Goal: a mean nearest-neighbour distance of 2.438 Å for Si3Ge4Pb (P3m1), within 0.001 Å, by tuning the biaxial strain in the (0001) plane. Calculations: MACE-MPA-0 in MACE 0.3.16. The settings open to me are -4.5, -3, -1.5 and 0 %, and nothing else.

Run 1 at 0 %: 2.464 Å. So far the result is too high. I know that stretching a crystal usually moves its atoms apart, so the next setting to try was -3 %. It gave 2.446 Å.

The last two runs, joined by a straight line, point to about -4.3 %. The closest I can take is -4.5 %, which gives 2.438 Å. Close enough to 2.438 Å. Search done.